Sought: a crystal among 11 crystals that contain zirconium whose longitudinal speed of sound is 7.366 km/s, within 0.100 km/s. The longitudinal speed of sound is obtained with SevenNet-l3i5 in SevenNet, for one candidate at a time.

Listed below, for each candidate, is the volume per atom as obtained in earlier calculations.

```json
[
  {"candidate": "ZrAg2PbTe4", "structure": "Cmm2", "volume per atom (Å³)": 36.3},
  {"candidate": "ZrHfCrN3", "structure": "P3m1", "volume per atom (Å³)": 10.8},
  {"candidate": "ZrHf4CN4", "structure": "R3m", "volume per atom (Å³)": 12.0},
  {"candidate": "ZrNb2Pb3O9", "structure": "Pm", "volume per atom (Å³)": 14.4},
  {"candidate": "ZrNbC", "structure": "R3m", "volume per atom (Å³)": 15.8},
  {"candidate": "Zr2HfSiO8", "structure": "Cmmm", "volume per atom (Å³)": 11.7},
  {"candidate": "ZrPt3", "structure": "Cu3Au type", "volume per atom (Å³)": 16.7},
  {"candidate": "Sc2Zr2O7", "structure": "Fd-3m", "volume per atom (Å³)": 12.4},
  {"candidate": "Zr2VN3", "structure": "Immm", "volume per atom (Å³)": 11.2},
  {"candidate": "ZrNbC2", "structure": "P4/nmm", "volume per atom (Å³)": 12.3},
  {"candidate": "ZrHfTi2N4O2", "structure": "P1", "volume per atom (Å³)": 11.8}
]
```

A trend known from earlier results for crystals that contain zirconium was used: a larger volume per atom mostly goes with a lower longitudinal speed of sound. The calculation for the first candidate, Zr2HfSiO8, yields 7.565 km/s. The last value lies above the target. Moving to a larger volume per atom, Sc2Zr2O7 (12.4 Å³) is calculated, and 7.366 km/s is obtained. The target of 7.366 km/s is matched within the tolerance by this crystal, and the search was closed after two runs.